Target formation energy across crystals that contain europium

Target: a formation energy of −1.166 eV/atom, within 0.100 eV/atom. Candidates: 13 crystals that contain europium. Method: PBEsol in VASP, one candidate per run. Earlier calculations provide these mean nearest-neighbour distances for the candidates:

```json
[
  {"candidate": "LaEuMn2O6 (P4/mmm)", "mean nearest-neighbour distance (Å)": 2.0614},
  {"candidate": "EuZnCdPd (F-43m)", "mean nearest-neighbour distance (Å)": 2.9571},
  {"candidate": "SrEuSiGe3 (Imm2)", "mean nearest-neighbour distance (Å)": 2.6619},
  {"candidate": "EuGe2 (CdI2 type)", "mean nearest-neighbour distance (Å)": 2.6995},
  {"candidate": "YbEuMg4Bi4 (C2/m)", "mean nearest-neighbour distance (Å)": 2.9756},
  {"candidate": "EuAg3Au2 (Cmmm)", "mean nearest-neighbour distance (Å)": 2.8411},
  {"candidate": "Eu3Ga (Fm-3m)", "mean nearest-neighbour distance (Å)": 3.2829},
  {"candidate": "SrEu2P2O8 (R-3m)", "mean nearest-neighbour distance (Å)": 1.7607},
  {"candidate": "EuVS4 (I4_1/amd)", "mean nearest-neighbour distance (Å)": 2.2417},
  {"candidate": "EuZnSb (P6_3/mmc)", "mean nearest-neighbour distance (Å)": 2.8292},
  {"candidate": "KEuAg5Pd5 (Cmm2)", "mean nearest-neighbour distance (Å)": 2.7896},
  {"candidate": "EuTiSO2 (P4/mmm)", "mean nearest-neighbour distance (Å)": 2.2056},
  {"candidate": "Eu4Se3S (Pm-3m)", "mean nearest-neighbour distance (Å)": 2.9522}
]
```

Within crystals that contain europium, earlier results indicate that the formation energy is mostly higher where the mean nearest-neighbour distance is larger. This guides which candidate comes next.

The search starts with LaEuMn2O6, which gives −2.622 eV/atom. A larger mean nearest-neighbour distance should raise the result, so SrEuSiGe3 (2.6619 Å) follows and gives −0.545 eV/atom. The value exceeds the target, which points to a smaller mean nearest-neighbour distance. EuVS4, with 2.2417 Å, gives −1.098 eV/atom. This crystal fits the target, and no further candidates are needed.